Which of these 9 crystals of space group Cmmm reaches a bulk modulus of 196.42 GPa? A miss of up to 4.00 GPa is allowed. We compute the bulk modulus of one candidate after another, using MACE-MPA-0 in MACE 0.3.16.

The table shows the volume per atom for every candidate, taken from earlier calculations.

```
candidate,volume per atom (Å³)
Ir3RuSi8,15.618
ZrSiO4,10.550
CrW2O9,14.942
ZrTiNi4Si4,13.425
Zr3HfC2N2,12.424
Bi4TeSeO4,19.849
LaGdRu4Si4,17.530
Fe5Ni,11.796
ZrGeO4,11.533
```

We use a rule from earlier results for crystals of space group Cmmm. A larger volume per atom usually comes with a lower bulk modulus. This guides the choice.

Start with ZrTiNi4Si4. The calculated bulk modulus is 170.56 GPa. That is too low. So we pick a crystal with a smaller volume per atom: Fe5Ni, whose volume per atom is 11.796 Å³. It gives 180.73 GPa. This is below the target. Next comes ZrSiO4, whose volume per atom is smaller: 10.550 Å³. It gives 226.77 GPa. A straight line through the last two results puts the target at a volume per atom of about 11.371 Å³. Of the candidates left, ZrGeO4 comes nearest, at 11.533 Å³, and it gave 196.30 GPa. This is the crystal we were looking for.